The target is a minimum direct gap of 0.30 eV for Pb2Bi2Se5 (P-3m1), with a tolerance of 0.01 eV. The setting varied is biaxial strain in the (0001) plane, and each point is calculated with rev-vdW-DF2 in Quantum ESPRESSO. No settings other than -2, -1, 0, +1 and +2 % can be run.

The first run, at 0 %, gives 0.39 eV. The result is above the target. A run at -1 % shows which way to move, giving 0.44 eV.

By a linear estimate, the target lies at about +1.8 %. The next run uses +2 %, the nearest available, and gives 0.30 eV. With the result this close to 0.30 eV, within the tolerance, no further runs are needed. The search took three runs.